**Fermi velocity across crystals that contain sodium: progress toward a match**

Our aim was to identify, among 12 crystals that contain sodium, a crystal with a Fermi velocity of 6.24 ×10⁵ m/s to within 0.20 ×10⁵ m/s. Each candidate's Fermi velocity was calculated in turn with PBEsol in GPAW.

The following table lists the candidates together with their mean atomic mass, known in advance.

| candidate | mean atomic mass (u) |
|---|---|
| Na3In (Fm-3m) | 45.9 |
| NaGa2 (I4/mmm) | 54.1 |
| Na2InPb (F-43m) | 92.0 |
| Na2AuSn (F-43m) | 90.4 |
| Na3Cd (Fm-3m) | 45.3 |
| NaMoSO (R3m) | 41.7 |
| NaInPtPb (F-43m) | 135.0 |
| NaSn2 (Fmmm) | 86.8 |
| NaTiO2 (R-3m) | 25.7 |
| NaS (CsCl type) | 27.5 |
| Na3Au (Fm-3m) | 66.5 |
| NaInO (P4/mmm) | 51.3 |

The selection was guided by the trend seen earlier for crystals that contain sodium, in which a higher mean atomic mass mostly comes with a higher Fermi velocity.

A first calculation, for Na2InPb, yielded a Fermi velocity of 6.51 ×10⁵ m/s. With the value above the target, we moved to NaSn2, whose mean atomic mass of 86.8 u is lower, and found 9.37 ×10⁵ m/s. The calculation for NaSn2 did not follow the rule of thumb and led away from the target, so the mean atomic mass cannot be the whole story. We pressed on with the remaining candidates. Since the value lay above the target, the next candidate was NaMoSO, which has a lower mean atomic mass of 41.7 u, and its calculation returned 4.49 ×10⁵ m/s. A linear estimate from the latest two points places the target at a mean atomic mass of about 57.9 u, and NaGa2, whose mean atomic mass of 54.1 u is closest among those left, gave 9.67 ×10⁵ m/s. From a linear estimate based on the last two results we expected the target near a mean atomic mass of 45.9 u, so we took Na3In, the closest remaining candidate at 45.9 u, and obtained 6.34 ×10⁵ m/s. The calculation for Na3In gave 6.34 ×10⁵ m/s, which satisfies the target of 6.24 ×10⁵ m/s. In total the search took five runs.